# Picking a crystal with a given density from crystals that contain carbon

This search goes through 14 crystals that contain carbon to find one with a density of 6.69 g/cm³, within 0.30 g/cm³. The density is calculated for one candidate at a time, using PBEsol in the unnamed plane-wave code. For each candidate the mean atomic mass is already available:

| candidate | mean atomic mass (u) |
|---|---|
| Si11C (P3m1) | 26.75 |
| ScMnBC (P4mm) | 30.68 |
| HfNb2CN2 (P-3m1) | 67.39 |
| FeIrTeC (Pmn2_1) | 96.92 |
| Si4SnC5 (R3m) | 29.11 |
| Ge4PbC5 (R3m) | 55.78 |
| Si2Ge2SnC (I-4m2) | 55.36 |
| Hf2Ta3C5 (Immm) | 95.99 |
| PrBC (I4mm) | 54.58 |
| NbMoSiC (P3m1) | 57.24 |
| TaMoC2 (P-6) | 75.23 |
| Si4Ge3SnPb3C5 (Pm) | 70.66 |
| ZrSi2SnC2 (Imm2) | 48.35 |
| VTl2CS (P-6m2) | 100.75 |

In earlier results for crystals that contain carbon, the crystals with a higher density were mostly the ones with a higher mean atomic mass, so we use the mean atomic mass to guide the search. First up is Si2Ge2SnC, with a density of 4.89 g/cm³. That is too low, so we pick a crystal with a higher mean atomic mass next: Si4Ge3SnPb3C5, whose mean atomic mass is 70.66 u. It gives 6.59 g/cm³. This crystal meets the target of 6.69 g/cm³ within the tolerance, and the search ends.